Among 10 crystals that contain silicon, we seek a minimum direct gap of 4.56 eV, within 0.20 eV. Each trial is one G0W0@PBE calculation in VASP. The geometries come from an earlier relaxation with another method, PBE.

The mean atomic mass of each candidate is already known:

```
candidate	mean atomic mass (u)
Si3GeO8 (P2/m)	23.74
Si2N2O (Cmc2_1)	20.04
SiGeO4 (P-42_1m)	27.45
ScGaSi2O7 (C2)	25.71
Si6GeSn (R3m)	44.98
ZrSiO4 (Cmmm)	30.55
GeSiC2 (P6_3mc)	31.18
ZrPtSi (half-Heusler)	104.80
ZrHfSiO6 (P3m1)	43.75
Si5Ge6Sn (P-4m2)	57.91
```

Guide: in earlier results for crystals that contain silicon, the minimum direct gap is mostly smaller where the mean atomic mass is higher.

The search begins with SiGeO4, giving 4.99 eV. This is too high, so a crystal with a higher mean atomic mass comes next: GeSiC2, with a mean atomic mass of 31.18 u. It gives 4.47 eV. This is the one looked for. It agrees with 4.56 eV within the tolerance.